The question is at which biaxial strain in the (110) plane the mean nearest-neighbour distance of RuO2 (rutile) reaches 1.920 Å, within 0.002 Å. Calculations with PBEsol in the unnamed plane-wave code answer it. Values can be obtained at -1.5, 0, +1.5 and +3 %, but not in between.

Starting at +1.5 %, the value is 1.947 Å. The result so far is too high. Since stretching a crystal usually moves its atoms apart, the next setting is -1.5 %. It gives 1.920 Å. With this, the target is reached. Two runs were needed in total.